# Screening crystals of space group I-4 for a target minimum direct gap

We sought which of 10 crystals of space group I-4 has a minimum direct gap of 4.135 eV, within 0.090 eV, calculating the minimum direct gap one candidate at a time with r2SCAN+D3(BJ) in the unnamed code. Earlier calculations provide the volume per atom for every candidate, as summarized below.

```
candidate,volume per atom (Å³)
LiIn2AgSe4,26.7
Zn2GeSnAs4,23.5
NbSbS4,28.1
CuAg2PS4,19.5
Zn2SiGeP4,19.1
Ga2CdTe4,32.0
InAgGeSe4,26.0
Ba2SiGeN4,14.9
LiIn2AgTe4,33.0
Sr2SiGeN4,13.5
```

For crystals of space group I-4, earlier results indicate that the minimum direct gap is mostly smaller where the volume per atom is larger. We use this to guide the choice.

The search starts with LiIn2AgSe4, which yields a minimum direct gap of 1.322 eV.

Being too low, this led us to a candidate with a smaller volume per atom, namely Sr2SiGeN4 (13.5 Å³), for which the calculation gives 4.186 eV.

Since this lies within the tolerance, this crystal is the one that was looked for, and two runs were needed in all.